### Finding the biaxial strain in the (110) plane that gives SiC (zinc blende) the wanted density

The target is a density of 3.369 g/cm³ for SiC (zinc blende), within 0.004 g/cm³, and the setting to be found is the biaxial strain in the (110) plane. All runs use Tersoff in LAMMPS 22 Jul 2025. The available settings are limited to 0, +0.5, +1 and +1.5 %, and no runs are possible between or beyond them.

Starting at 0 %, the calculation gives 3.398 g/cm³. The value so far is too high. Since stretching a crystal usually lowers its density, the next run moves to +0.5 %, which gives 3.371 g/cm³. With this result inside the tolerance, the search for 3.369 g/cm³ is complete after two runs.